To find which of 14 crystals of three elements has an effective electron mass within 0.009 mₑ of 0.348 mₑ, I calculated the candidates in turn with LDA (VWN), using FLEUR. The structures themselves come from an earlier relaxation with rev-vdW-DF2. The table below lists the band gap of each candidate, which I took from earlier calculations.

```
candidate,structure,band gap (eV)
Ba2Bi2Se5,P-3m1,0.412
Sr2Bi2Se5,P-3m1,0.526
Ca2Bi2Se5,P-3m1,0.699
Sn4SeS3,Pm,0.621
ZnSnO2,P4mm,1.472
Sn2SeS,P2_1/m,0.574
GeBi4Te7,P-3m1,0.356
Ge2SeS,P2_1/c,0.795
WMoTe4,P-6m2,0.733
SnPbBr4,R-3m,1.980
SnPbI4,R-3m,1.778
In2ICl,Amm2,0.938
Ge4SeS3,Pm,0.896
Sc2Ge2S5,P-3m1,0.865
```

For crystals of three elements, previous results suggest that a larger band gap tends to mean a larger effective electron mass, and I picked candidates accordingly.

The first crystal I calculated was Ca2Bi2Se5, which gave 0.178 mₑ. As the last result was too low, the search moved to a larger band gap and took ZnSnO2 (1.472 eV), giving 0.340 mₑ. That makes this the crystal I was after, matching 0.348 mₑ closely enough.